Finding the strain along [0001] under uniaxial stress that gives AlBAsN (R3m) a chosen longitudinal speed of sound

This part searches for a value of the strain along [0001] under uniaxial stress that brings the longitudinal speed of sound of AlBAsN (R3m) to 8.35 km/s. Results within 0.01 km/s count as a match. The method is PBEsol, and the program is Quantum ESPRESSO 7.5. We were limited to runs at -3, -2, -1 and 0 %.

The search begins at 0 %. Here the result is 8.27 km/s. The first result, taken at the outermost setting, was under the target. The search can only move one way from there, so -1 % followed, giving 8.31 km/s. A linear estimate from the last two runs puts the target near -2.0 %. The closest setting I can use is -2 %. The result there is 8.35 km/s. This value is close enough to 8.35 km/s. No further runs are needed.